## Which of the films that contain phosphorus meets a target minimum direct gap

This search uses PBEsol in GPAW to calculate the minimum direct gap of 10 films that contain phosphorus, one at a time, until one comes to 2.2 eV within 0.1 eV. For every candidate, earlier calculations provide the mean nearest-neighbour distance, listed below.

| candidate | crystal structure | film | mean nearest-neighbour distance (Å) |
|---|---|---|---|
| In2SbP(11-20) | P3m1 | 4.4 Å | 2.5579 |
| Al2AsP(11-20) | P3m1 | 3.9 Å | 2.3324 |
| Al7As5P2(110) | – | 14 Å, P at the surface | 2.4114 |
| K4ZnAsP(11-20) | R3m | 8.5 Å | 2.7740 |
| AlPO4(001) | P2_1 | 4.5 Å | 1.5778 |
| Al2InP3(11-20) | P3m1 | 4.0 Å | 2.3338 |
| Al4SbAs2P(010) | Cm | 4.1 Å | 2.3914 |
| Hg2PBr(11-20) | R3m | 6.4 Å | 2.4624 |
| AlIn4As3P2(100) | C2 | 18.7 Å | 2.5057 |
| ZnSnP2(110) | I-42d | 4.0 Å | 2.3551 |

The choice is guided by a trend seen earlier for films that contain phosphorus: those with a larger mean nearest-neighbour distance tend to have a smaller minimum direct gap.

First up is K4ZnAsP(11-20), which gives 0.3 eV.

Since the value falls short, we turn to Al4SbAs2P(010), with a smaller mean nearest-neighbour distance of 2.3914 Å. The result is 2.0 eV.

By a straight line through the two latest points, the target corresponds to a mean nearest-neighbour distance of about 2.3464 Å. We pick ZnSnP2(110), at 2.3551 Å, and get 1.5 eV.

The result for ZnSnP2(110) moved away from the target, against the rule of thumb, so mean nearest-neighbour distance is not all that counts. The search goes on. Since the value falls short, we turn to Al2AsP(11-20), with a smaller mean nearest-neighbour distance of 2.3324 Å. The result is 2.2 eV.

That is a match, which ends the search after four runs.